Search for the biaxial strain in its plane at which GaIn5Se6 (single layer) reaches a target film height

For GaIn5Se6 (single layer), the biaxial strain in its plane is varied until the film height is 5.172 Å within 0.010 Å. All runs use LDA in CP2K 2026.2. Runs are possible only at the following settings: 0, +1.2, +2.4 and +4.8 %.

The search starts at 0 %, with a result of 5.216 Å.

Run one, at the limit of the range, gave too high a value, which leaves the settings on one side. Of these, +1.2 % is next and yields 5.167 Å.

The result is within the tolerance, and the search stops.

Exactly 5.172 Å lies at about +1.08 %, by interpolation between runs.